The question was at which biaxial strain in the (0001) plane MnNiGe (P6_3/mmc) would have a mean nearest-neighbour distance of 2.440 Å, to within 0.002 Å. Calculations with SevenNet-l3i5 in SevenNet were used to answer it. The only settings at which runs could be carried out were -3, -2, -1 and 0 %.

The first run, at -1 %, gave 2.433 Å.

At this point the value was too low. From physics, stretching a crystal usually moves its atoms apart. Following this, 0 % was run next and gave 2.441 Å.

As this was close enough to 2.440 Å, the search was finished.

Interpolating between the runs, exactly 2.440 Å would have been reached at about -0.12 %.